The aim was to find the strain along [0001] under uniaxial stress for which the volume per atom of B2SbP (R3m) equals 14.29 Å³ to within 0.03 Å³. To this end, PBEsol calculations were run with Quantum ESPRESSO 7.5. Only the settings -3, -1.5, 0, +1.5 and +3 % can be used for the runs.

Initially, +1.5 % was used, and 14.78 Å³ was obtained. A value that is too high has been obtained up to this point. Since stretching a crystal usually gives it more volume, the setting −1.5 % is selected next, and the result is 14.45 Å³. According to a straight line through the last two runs, the target lies at about −3.0 %. The closest setting available, −3 %, gave 14.30 Å³. The target of 14.29 Å³ is thus met within the tolerance, and the search is ended after three runs.

The runs are summarized below in chronological order.

| strain (%) | volume per atom (Å³) |
|---|---|
| 1.5 | 14.78 |
| −1.5 | 14.45 |
| −3 | 14.30 |